The task is to find which of 15 crystals that contain chromium reaches a density of 4.05 g/cm³ ±0.30 g/cm³. Candidates are run one by one with PBEsol in VASP.

Candidates and their known mean atomic mass:

| candidate | mean atomic mass (u) |
|---|---|
| Sr2ZrCrO6 (P4/mmm) | 41.45 |
| Rb2CrF6 (Fm-3m) | 37.44 |
| CrMoC2 (R-3m) | 42.99 |
| CrAl2B2 (Imm2) | 25.52 |
| CrFePdPt (Pmm2) | 102.34 |
| NbCrC (P3m1) | 52.30 |
| CrFe2 (Fmmm) | 54.56 |
| Ta3NbCr8 (P3m1) | 87.64 |
| CrHO2 (Cm) | 21.25 |
| Mg2CrMoO8 (Amm2) | 27.05 |
| TiCrN2 (P6_3/mmc) | 31.97 |
| CrWMo2O12 (P4) | 38.73 |
| CrPdO2 (C2/m) | 47.60 |
| TaCrP8 (C2) | 48.07 |
| KCrBr3 (cubic perovskite) | 66.16 |

Going by past results for crystals that contain chromium, those with a higher mean atomic mass mostly show a higher density, and the candidate is chosen accordingly.

1. I started with CrFe2. Its density comes out as 8.35 g/cm³.
2. Too high. A lower mean atomic mass should help, so CrHO2 (21.25 u) comes next and yields 4.25 g/cm³.

That is the one, so no further candidates need to be checked.